Calculations with PBE in CP2K 2026.2 are used to identify which of 12 crystals that contain phosphorus has an effective electron mass of 0.505 mₑ, within 0.070 mₑ. The candidates are treated one at a time. For each candidate, the minimum direct gap has been obtained in earlier calculations. These values are as follows.

```
candidate   structure  minimum direct gap (eV)
Li2NbPO6           R3                      3.3
Al2SbP            R3m                      0.3
GaBP2            P3m1                      0.9
BiPO5              Cc                      2.1
Al2Ga3As4P        R3m                      0.8
Ba2Al4AsP3       P2_1                      1.1
AlGa2As2P        Imm2                      1.0
VBi2PO8           I-4                      2.3
AlGa2P2N         Imm2                      0.4
PbSbPO6          P312                      2.4
KBa4P3O        I4/mcm                      1.4
Al2Ga2BP5         R3m                      0.8
```

Earlier results for crystals that contain phosphorus show that those with a larger minimum direct gap mostly have a larger effective electron mass. This guides the choice of candidates.

1. For AlGa2P2N, the first candidate, the calculated effective electron mass is 0.100 mₑ.
2. With the value too low, GaBP2 is chosen next for its larger minimum direct gap of 0.9 eV. Its result is 0.325 mₑ.
3. A straight line through the last two results puts the target at a minimum direct gap of about 1.3 eV. KBa4P3O comes nearest among those left, at 1.4 eV. It gives 0.745 mₑ.
4. A straight line through the last two results puts the target at a minimum direct gap of about 1.1 eV. Of those left, Ba2Al4AsP3 comes nearest (1.1 eV), and it gives 0.484 mₑ.

The result matches the target of 0.505 mₑ, so this is the crystal that was looked for.